# Setting the maximum zone-centre phonon frequency without LO shift of AlCuTe2 (P3m1) through the choice of biaxial strain in the (0001) plane

For AlCuTe2 (P3m1), the biaxial strain in the (0001) plane giving a maximum zone-centre phonon frequency without LO shift of 370.0 cm⁻¹ within 0.9 cm⁻¹ is located with PET-OMAD-S calculations in UPET 0.3.1. Calculations are available only at -3, -2, -1 and 0 %.

A first run at 0 % gives 362.5 cm⁻¹. The first run used an extreme setting and gave a value below the target, so only settings on one side remain. The next is -2 %, which gives 370.1 cm⁻¹.

This lies within tolerance, so the search stops after two runs. Exactly 370.0 cm⁻¹ corresponds, by interpolation between runs, to about -1.97 %.